# The band gap of PbTe (rock salt) as a function of pressure: locating a target value

Our question concerns PbTe (rock salt): which pressure yields a band gap of 0.99 eV within 0.01 eV? We proceed by running HSE06 calculations in VASP. The geometries used here come from an earlier relaxation with PBEsol. Since calculations could be done at 0, 1, 2 and 3 GPa only, the question must be answered among these values.

The search opens with a run at 0 GPa, which gives 1.10 eV.

Starting from the end of the range gave a value that was too high. That leaves settings on one side only. With 2 GPa the result is 0.99 eV. We have thus reached 0.99 eV within the tolerance, and the search finishes here.